We determine the pressure at which the density of PtSn3Se2S6 (Cm) reaches 5.98 g/cm³, within 0.02 g/cm³, using PBE+D3(BJ) calculations in VASP. Calculations are available only at 0, 1, 2 and 3 GPa.

The first run, at 0 GPa, gives 5.66 g/cm³. It is known that pressure raises the density. As the result was too low, the search moved to 1 GPa and obtained 5.83 g/cm³.

Drawing a straight line through the last two results gives about 1.9 GPa for the target. At 2 GPa, the nearest setting available, the result is 5.97 g/cm³. This result lies within the tolerance, which ends the search after three runs.